Which of 11 crystals of three elements has a shear modulus of 50.6 GPa, within 4.0 GPa? We calculate the shear modulus with PET-OMat-S in UPET, one candidate after another.

The table below collects the volume per atom of every candidate from earlier calculations.

| candidate | volume per atom (Å³) |
|---|---|
| V2Se8I (I422) | 27.4 |
| GePb2C (Cm) | 24.5 |
| Co2NiGe6 (P-3m1) | 15.2 |
| MnFe2Co (Pmmm) | 11.2 |
| BeGeAs2 (I-42d) | 20.3 |
| KZnF3 (cubic perovskite) | 14.1 |
| Ag3PbP7 (P2_1/m) | 22.0 |
| MnFe2Pt (P-6m2) | 12.7 |
| TaIrGe (half-Heusler) | 18.2 |
| Zr3WN4 (Pm-3m) | 11.6 |
| Rh2WMo (P4/mmm) | 14.9 |

Among crystals of three elements, a larger volume per atom mostly goes with a lower shear modulus, according to earlier results. The search uses this to pick the next candidate.

1. Our first calculation, for MnFe2Pt, gives a shear modulus of 84.9 GPa.
2. We continue with TaIrGe, whose volume per atom is larger at 18.2 Å³, because the last result is too high. This yields 54.2 GPa.

With this value within the tolerance, the search has found its crystal after two runs.